The search concerns which of 15 crystals that contain barium has a volume per atom of 10.7 Å³ to within 0.5 Å³. Candidates are evaluated one by one using PBEsol in GPAW 26.7.0. For every candidate, the mean atomic mass is already available and is listed below.

```
candidate,structure,mean atomic mass (u)
BaPd2AsP,P4/mmm,91.21
BaCaHf2O6,I-42m,63.04
BaSnSeO2,P4/mmm,73.40
Ba2Ag2CS,P-6m2,89.08
Ba2LaNbO6,C2/m,60.25
BaGa2CdPd,P4/nmm,99.12
Ba2VCrS6,P-3m1,57.00
BaZrAl2O6,P4/mmm,37.85
Ba2TaBiO6,C2/m,76.06
BaV2H2,P-3m1,48.25
BaSiO3,cubic perovskite,42.68
Ba2TaRuO6,Fm-3m,65.27
Ba3SbAs,Pm-3m,121.73
BaSnF4,R-3m,55.34
BaNbS3,P6_3/mmc,65.28
```

In previous results for crystals that contain barium, the mean atomic mass and the volume per atom tend to rise together, so a higher mean atomic mass is taken to indicate a larger volume per atom when candidates are selected. The first candidate, Ba2Ag2CS, yields a volume per atom of 23.0 Å³. The value exceeds the target, so a candidate with a lower mean atomic mass is chosen. For Ba2VCrS6 (57.00 u), 21.0 Å³ is obtained. Since this result is too high, a crystal with a lower mean atomic mass is selected next: BaZrAl2O6, with 37.85 u, which gives 10.5 Å³. This crystal is therefore the one sought, and the search was ended after three runs.